I looked for a crystal among 13 crystals that contain oxygen with a density of 8.6 g/cm³, give or take 0.2 g/cm³. Each candidate was calculated in turn with PBE in VASP 6.6.1. The table below lists the mean atomic mass of each candidate, which was already known.

| candidate | mean atomic mass (u) |
|---|---|
| La2ScInO6 (R3) | 53.36 |
| CaSnO2 (R3m) | 47.70 |
| ZrHfTiPb3O9 (Cm) | 72.21 |
| LaLu2YO6 (R32) | 67.38 |
| TaNO (C2/m) | 70.32 |
| KMgZn3AsO3 (Amm2) | 42.50 |
| BaSrSO (R3m) | 68.25 |
| ZrTiNb2O8 (I-42m) | 37.74 |
| Ta2Ge2O7 (Fd-3m) | 56.29 |
| NbBrO2 (P4/mmm) | 51.20 |
| Co2WTeO8 (P2) | 46.44 |
| SrRuNO2 (P4/mmm) | 46.94 |
| ZnAlInO4 (Imma) | 38.74 |

I chose the next candidate using a trend from earlier results for crystals that contain oxygen: where the mean atomic mass is higher, the density is mostly higher as well.

I started with ZnAlInO4, which gives 5.6 g/cm³. Since the result is below the target, I picked LaLu2YO6, with a higher mean atomic mass of 67.38 u. Its result is 7.8 g/cm³. That is too low, so next is a crystal with a higher mean atomic mass: ZrHfTiPb3O9, with 72.21 u. It gives 8.5 g/cm³. This crystal fits the target within the tolerance, and I stopped the search after three runs.